Task: among 14 films that contain copper, locate one whose surface energy lies within 0.040 J/m² of 1.865 J/m². Each candidate gets its own EAM calculation in LAMMPS 22 Jul 2025. The mean nearest-neighbour distances of the candidates come from earlier calculations and are listed below.

```
candidate        crystal structure    film  mean nearest-neighbour distance (Å)
Co2CuPt(110)                  Pmmm   4.2 Å                                2.523
CoCu2Ag(11-20)                P3m1   5.2 Å                                2.502
Ni2Cu5(100)                   C2/m  12.4 Å                                2.515
Cu6Ag(001)                    C2/m  17.2 Å                                2.542
NiCu(100)                     C2/m   9.9 Å                                2.484
Al3Cu3Ag(11-20)                R3m   6.9 Å                                2.614
Al2Cu(101)                  I4/mcm   3.8 Å                                2.531
AlCu2Ag2(11-20)                R3m   7.0 Å                                2.616
AlCuAg2(11-20)                P3m1   5.7 Å                                2.637
AlNiCu(11-20)                 P3m1   5.4 Å                                2.503
Al4CuPt(100)                  I422  12.3 Å                                2.597
TiNiCu(110)                   I4mm   8.9 Å                                2.533
CoNiCuMo(100)                I-4m2   7.2 Å                                2.489
CoNi2Cu3(110)                 Pmmm   4.1 Å                                2.492
```

Within films that contain copper, earlier results show that a larger mean nearest-neighbour distance mostly means a lower surface energy. The search relies on this rule for these crystals only.

We begin the search at Al3Cu3Ag(11-20), which yields 1.254 J/m².

We need a higher value and turn to Al2Cu(101), with a smaller mean nearest-neighbour distance of 2.531 Å. It returns 1.305 J/m².

That is too low, so we move to a crystal with a smaller mean nearest-neighbour distance: NiCu(100), at 2.484 Å. It gives 1.864 J/m².

That matches 1.865 J/m², and the search ends with this crystal after three runs.